For Ti (hcp), we look for the biaxial strain in the (0001) plane that gives a volume per atom of 16.80 Å³, accepting a deviation of 0.03 Å³. The runs are done with the unnamed code at the r2SCAN level. In this protocol, the allowed settings are fixed to -2.4, -1.6, -0.8 and 0 %. Intermediate settings cannot be run.

Run 1 is made at 0 %. Result: 17.30 Å³. Known from physics: stretching a crystal usually gives it more volume. With the current value too high, the search moves to −1.6 % and obtains 16.96 Å³.

A straight line through the two latest points gives about −2.35 %. We run the nearest available setting, −2.4 %, and get 16.79 Å³. That is close enough to the target, and no further run is needed.